PET-MAD-S 1.6 calculations in UPET, one candidate at a time, are used to find which of 10 crystals of space group Pm that contain carbon has a formation energy of 1.015 eV/atom to within 0.060 eV/atom. The table lists the volume per atom of each candidate, taken from earlier calculations.

```
candidate   volume per atom (Å³)
Si8Ge3C                     18.4
SiGePb4C2                   24.8
Si2Ge3C3                    13.7
Li2SeC2SN2                  21.9
Si2Pb3C3                    21.7
TaNb4C2N3                   11.1
ZrSi5Ge4C2                  17.1
Si2Sn3C3                    16.8
TiTa2VC2                    12.9
HfSiC2                      12.4
```

Among crystals of space group Pm that contain carbon, a larger volume per atom has mostly gone with a higher formation energy in earlier results. The search uses this to pick candidates.

The search starts at TaNb4C2N3, which gives a formation energy of -1.028 eV/atom. To bring the value up, SiGePb4C2 is chosen for its larger volume per atom (24.8 Å³). Result: 1.016 eV/atom. This crystal is the one that was looked for, and the search ends.